# Solution: a crystal among crystals of two elements with a set density

The task is to find, among 11 crystals of two elements, one whose density is 10.4 g/cm³ to within 0.1 g/cm³. Each candidate is calculated separately with MACE-MPA-0+D3(BJ) in MACE 0.3.16.

The mean atomic mass of every candidate is already known and is listed below.

```
candidate     structure  mean atomic mass (u)
TaAs2              C2/m                110.26
ZrS2             Pca2_1                 51.78
Na2Se      antifluorite                 41.65
Zn3P2          P4_2/nmc                 51.62
GeO2           I4_1/amd                 34.88
GaSe                R3m                 74.35
BaBr2              Pnma                 99.05
AlN           rock salt                 20.49
SiO2               Cmce                 20.03
NiCl2              R-3m                 43.20
GaTe             P6_3mc                 98.66
```

The choice is guided by earlier results for crystals of two elements, in which a higher mean atomic mass mostly comes with a higher density.

First, BaBr2 is calculated. The result is 4.9 g/cm³.

The result is below the target. We therefore turn to a crystal with a higher mean atomic mass, namely TaAs2 (110.26 u), and obtain 10.4 g/cm³.

This is the crystal we were looking for, so the search ends here.